## The biaxial strain in the (110) plane at which AlGa2As3 (P-4m2) attains a chosen band gap

For AlGa2As3 (P-4m2), we searched for the biaxial strain in the (110) plane that brings the band gap to 0.67 eV, allowing a deviation of 0.04 eV, using TPSS as implemented in VASP 6.6.1. All structures were taken from an earlier relaxation with PBEsol. Runs are available at 0, +1.5, +3 and +4.5 % and at no other settings.

A first run at 0 % returns 0.99 eV.

Because the first run was already at a limit of the range and came out too high, the remaining choices all fall on one side. +1.5 % was next in line and produced 0.79 eV.

A straight line through the last two runs reaches the target at about +2.4 %. The nearest available setting is +3 %, which gives 0.59 eV.

No available setting meets the tolerance. The target of 0.67 eV lies between the results for the neighbouring settings +1.5 % and +3 %, but neither is close enough. The nearer of the two is +3 %, at 0.59 eV, and a straight line between the two results reaches the target at about +2.4 %.